This section searches for the pressure that brings the shortest interatomic distance of HfSi2 (Cmcm) to 2.327 Å, to within 0.006 Å, using PBE calculations in the unnamed plane-wave code. Runs are possible at -2, -1, 0, 3, 7, 15, 30, 50, 75 and 100 GPa, and not at any setting in between.

The first run, at 15 GPa, gives 2.383 Å. Here the value is too high, and pressure usually brings the atoms closer together. This points to 100 GPa as the next setting, which yields 2.307 Å. The last two results, joined by a straight line, reach the target at about 77.6 GPa. A run at 75 GPa, the nearest setting, gives 2.323 Å. This meets the target of 2.327 Å within the tolerance, and no further runs are needed.